### Searching crystals that contain nitrogen for a wanted density

Here it is shown how one of 16 crystals that contain nitrogen can be found with a density within 0.300 g/cm³ of 4.101 g/cm³. Each calculation is made with PBE in VASP 6.6.1 and covers a single candidate. For all candidates, the mean atomic mass is known in advance. It is given in the table below.

| candidate | structure | mean atomic mass (u) |
|---|---|---|
| BaSiN2 | Cmce | 48.4 |
| Ta2Cr3CN4 | P3m1 | 58.6 |
| Zr3Hf2VN6 | P3m1 | 63.8 |
| InBi2N3 | P-3m1 | 95.8 |
| HfTaNb2N4 | P4mm | 75.2 |
| AlGa2In2N5 | Imm2 | 46.6 |
| MgPt3N3F3 | Pm | 70.9 |
| YScB2N4 | Cm | 26.4 |
| GaInSb2N4 | R3m | 60.5 |
| HfNb2CN2 | I4mm | 67.4 |
| AlGaIn2N4 | Cm | 47.8 |
| Al4GaInN6 | Cm | 31.4 |
| Al2GaInN4 | I-4 | 36.8 |
| WN | P6_3/mmc | 98.9 |
| ZrTiN | Cmmm | 51.0 |
| Sc3AlN4 | C2/m | 27.2 |

In earlier results for crystals that contain nitrogen, crystals with a higher mean atomic mass mostly showed a higher density. Candidates are therefore picked with this trend in mind. First, Al2GaInN4 is calculated, and a value of 5.051 g/cm³ is found. The value is too high. The next candidate is therefore Sc3AlN4, whose mean atomic mass of 27.2 u is lower, and 4.179 g/cm³ is found for it. With this crystal the target is reached, so no further candidates need to be calculated.